Finding the pressure that gives SiO2 (P3_221) a chosen volume per atom

The question here is at which pressure the volume per atom of SiO2 (P3_221) comes to 11.26 Å³, to within 0.10 Å³. Calculations with r2SCAN in the unnamed plane-wave code are used to find it. Calculations can be run only at the settings -2, -1, 0, 0.9, 2.1, 4.5, 9, 22.5 and 30 GPa.

A first run at 22.5 GPa gives a value of 9.49 Å³. We know that pressure lowers the volume per atom. With the current value too low, this points to 0.9 GPa as the next setting, and the run there gives 12.34 Å³. A linear estimate from the last two runs points to about 9.09 GPa. The nearest setting we can use is 9 GPa, and it gives 10.81 Å³. If we draw a straight line through the last two results, it meets the target near 6.62 GPa. We therefore run at 4.5 GPa, the closest available setting, and obtain 11.51 Å³. No available setting meets the target of 11.26 Å³. It lies between the results for the neighbouring settings 4.5 GPa and 9 GPa, yet both miss it by more than the tolerance. The best we can offer is 4.5 GPa, which gives 11.51 Å³, and a linear interpolation puts the target at roughly 6.11 GPa.